To find which of 10 films with (11-20) faces has an ionisation energy of 6.0 eV within 0.1 eV, I calculated the ionisation energy for one candidate at a time with PBE in GPAW. Before these calculations, the structures had been relaxed with a different method, LDA. Earlier calculations give the following band gaps for the candidates:

| candidate | crystal structure | film | band gap (eV) |
|---|---|---|---|
| AlInAsP(11-20) | R3m | 10.1 Å | 0.878 |
| Al2Ga2In2SbAs5(11-20) | – | 8 Å, Sb at the surface | 1.020 |
| Na2BrCl(11-20) | R-3m | 15.9 Å | 4.131 |
| Li2NbBiO6(11-20) | R-3 | 10.3 Å | 1.153 |
| GaSb(11-20) | wurtzite | 12.8 Å | 0.732 |
| GaInTe2(11-20) | R-3m | 4.2 Å | 0.427 |
| AlGaSbAs(11-20) | R3m | 4.1 Å | 1.490 |
| LiBSe2(11-20) | P3m1 | 3.5 Å | 2.273 |
| HgZnTe2(11-20) | R3m | 6.6 Å | 1.232 |
| Ga3AsP2(11-20) | P3m1 | 3.9 Å | 1.754 |

Earlier results for films with (11-20) faces show that those with a larger band gap mostly have a higher ionisation energy. That is a useful guide when choosing the next candidate. First up is LiBSe2(11-20), with an ionisation energy of 5.6 eV. The result is below the target, so I moved to a crystal with a larger band gap, namely Na2BrCl(11-20) (4.131 eV). That gives 6.0 eV. So this crystal is the one, found after two runs.